Zr3HfO8 (P-4m2): finding the strain along [110] under uniaxial stress that gives a chosen band gap

We seek the strain along [110] under uniaxial stress at which the band gap of Zr3HfO8 (P-4m2) comes to 5.990 eV, within 0.020 eV. Each run is a calculation with HSE06@PBE in GPAW. The crystal structures had been relaxed beforehand with a different method, r2SCAN. Runs are possible at 0, +0.8, +1.6 and +2.4 % and at no other setting.

We begin at 0 %. The result is 6.185 eV. The opening run sat at one end of the range of settings. Its value is too high. This leaves only the settings on one side. The search continues with +0.8 %, which yields 6.114 eV. A straight line through the last two runs reaches the target at about +2.20 %. The nearest available setting is +2.4 %, and it gives 5.941 eV. By a linear estimate, the target lies at about +1.95 %. The closest setting we can use is +1.6 %, which gives 6.032 eV. The search ends without a setting that meets the tolerance. The target of 5.990 eV is bracketed by the results for +1.6 % and +2.4 %, which are neighbours. Of these, +1.6 % comes closest, with 6.032 eV. Between the two results, a straight line meets the target near +1.97 %.

The table below lists all runs described above in the order in which they were made.

| strain (%) | band gap (eV) |
|---|---|
| 0 | 6.185 |
| 0.8 | 6.114 |
| 2.4 | 5.941 |
| 1.6 | 6.032 |